# Search for the biaxial strain in the (010) plane at which ZnCdGeO4 (Imma) reaches a given volume per atom

The search looks for the biaxial strain in the (010) plane that brings the volume per atom of ZnCdGeO4 (Imma) to 12.18 Å³ within 0.01 Å³, using MACE-MPA-0 calculations in MACE. Runs are possible only at 0, +0.5, +1 and +1.5 %.

The first run, at 0 %, gives 12.12 Å³. It is known that stretching a crystal usually gives it more volume. As the value so far is too low, +0.5 % is chosen next and yields 12.18 Å³. The tolerance is met, which completes the search after two runs.